# Finding the biaxial strain in the (001) plane that gives NaLiO (P4/nmm) a set volume per atom

At which biaxial strain in the (001) plane does the volume per atom of NaLiO (P4/nmm) reach 9.660 Å³, within 0.010 Å³? MACE-MPA-0+D3(BJ) calculations in MACE 0.3.16 answer this. The available settings are -2.4, -1.6, -0.8 and 0 %, and no others.

A first calculation at 0 % yields 9.758 Å³. So far the result is too high, and stretching a crystal usually gives it more volume. The search therefore moves to −0.8 % and obtains 9.662 Å³. That meets the target 9.660 Å³ within the tolerance. Search complete after two runs.